Calculations with PBE in CP2K 2026.2 determine the biaxial strain in the (0001) plane at which the minimum direct gap of WMoTe2Se2 (P-6m2) comes to 0.401 eV, within 0.010 eV. Geometries were taken from a prior relaxation with r2SCAN+D3(BJ). Runs are available only at -0.5, 0, +0.5 and +1 %.

At +0.5 %, the first result is 0.322 eV. This is too low, and one run does not show which way to go. A second run at -0.5 % gives 0.432 eV. A linear estimate from the last two results puts the target near -0.22 %. The closest setting is 0 %, which gives 0.375 eV. Settings -0.5 % and 0 % are next to each other and their results enclose the target of 0.401 eV. Neither is close enough. The closer of the two is 0 %, at 0.375 eV. On a straight line between them, the target lies near -0.23 %.